The volume per atom of ZnHgTeSe (Pmm2) depends on the biaxial strain in the (001) plane, and the task is to find the setting at which it equals 28.7 Å³ within 0.1 Å³. All calculations use PET-MAD-S 1.6+D3(BJ) in UPET 0.3.1. Only the settings 0, +1.5, +3 and +4.5 % are available for the runs.

Starting at 0 %, the calculation returns 28.3 Å³.
Stretching a crystal usually gives it more volume, as is known from physics. With the current value too low, this fixes the side on which the next setting lies, and +1.5 % was therefore run. Its result was 28.6 Å³.
This is close enough to the target to end the search, which took two runs in total.